I search for the biaxial strain in the (11-20) plane that gives Cd5Se2S3 (R3m) a density of 5.335 g/cm³ (tolerance 0.006 g/cm³), calculating with Stillinger-Weber in LAMMPS 22 Jul 2025. My calculations are restricted to -1.5, -1, -0.5 and 0 %, so the answer has to come from those runs.

First run at −0.5 %: 5.261 g/cm³.

The value so far is too low. Since stretching a crystal usually lowers its density, I moved to −1.5 %, which gives 5.335 g/cm³. The result matches the target of 5.335 g/cm³ closely enough, so I end the search.